# Finding a target ionisation energy among films with (11-20) faces

Our goal is an ionisation energy of 5.12 eV, within 0.10 eV, among 11 films with (11-20) faces. We run HSE06 in VASP on one candidate at a time. Structure relaxation was done beforehand, using PBE.

From earlier calculations we already know the band gap of every candidate. The values are collected here:

```
candidate,crystal structure,film,band gap (eV)
LiMgH3(11-20),R3c,9.9 Å,4.016
BaCd2TeC(11-20),P3m1,8.8 Å,1.200
Li4SeS(11-20),R-3m,10.4 Å,4.056
SrCeO3(11-20),P3m1,5.8 Å,3.613
Pb2TeSe(11-20),R-3m,4.5 Å,1.911
Sr4N2ClF(11-20),–,"8 Å, Cl at the surface",1.408
MgZrN2(11-20),R-3m,9.7 Å,2.350
SiGeSn2(11-20),R3m,"8.7 Å, H-capped",1.515
Al2Ga2SbAs3(11-20),R3m,10.4 Å,1.312
Cs2PdC2(11-20),P-3m1,11.5 Å,1.628
AlGa2N3(11-20),P3m1,8.0 Å,2.817
```

We can use a trend from earlier results here. For films with (11-20) faces, those with a larger band gap mostly also have a higher ionisation energy.

Our first candidate, Li4SeS(11-20), gives an ionisation energy of 5.93 eV. Too high. We pick SrCeO3(11-20), whose band gap is smaller at 3.613 eV, and obtain 5.10 eV. This is the one we were looking for, found after two runs.